**The pressure at which MgF2 (Pa-3) attains a specified lattice parameter a**

For MgF2 (Pa-3), the question is which pressure yields a lattice parameter a of 4.725 Å, within 0.010 Å. The answer is sought through PBEsol calculations performed with VASP. The admissible settings are limited to 0, 5, 10 and 20 GPa.

The run at 0 GPa returns 4.940 Å. At this stage the result is too high. It is known that pressure usually shortens the lattice parameters. The search therefore moves to 10 GPa, where the value is 4.817 Å. The straight line through the previous two results meets the target at about 17.5 GPa. Taking the nearest available setting, 20 GPa, the value obtained is 4.725 Å. The target is thereby reached within the tolerance, which ends the search after a total of three runs.